Screening crystals of space group P3m1 for a target formation energy

The aim of this search is to find which of 12 crystals of space group P3m1 has a formation energy of -0.944 eV/atom, within 0.090 eV/atom. The formation energy is calculated for one candidate at a time with MACE-MPA-0+D3(BJ) in MACE 0.3.16. For each candidate, the mean nearest-neighbour distance has been determined in earlier calculations. These values are as follows.

| candidate | mean nearest-neighbour distance (Å) |
|---|---|
| Ga2AsN | 2.126 |
| In3AsP2 | 2.572 |
| MgCdSeS | 2.500 |
| In6SbAs5 | 2.663 |
| GaAlAs2 | 2.457 |
| MgZn5S6 | 2.336 |
| SnSeS | 2.629 |
| GaIn3Te2Se2 | 2.693 |
| PtSnS4 | 2.481 |
| ZrSi2SnO8 | 1.746 |
| Mg3Zn5O8 | 1.981 |
| Ba3SrTaNbO9 | 2.187 |

For crystals of space group P3m1, a larger mean nearest-neighbour distance has mostly been accompanied by a higher formation energy in earlier results. This relation is used to direct the search. The search started from Mg3Zn5O8, for which the calculated formation energy is -2.050 eV/atom. The last result is too low, so a crystal with a larger mean nearest-neighbour distance was taken next: MgZn5S6, with a mean nearest-neighbour distance of 2.336 Å. It gave -0.969 eV/atom. The result matches the target of -0.944 eV/atom, so this is the crystal that was looked for.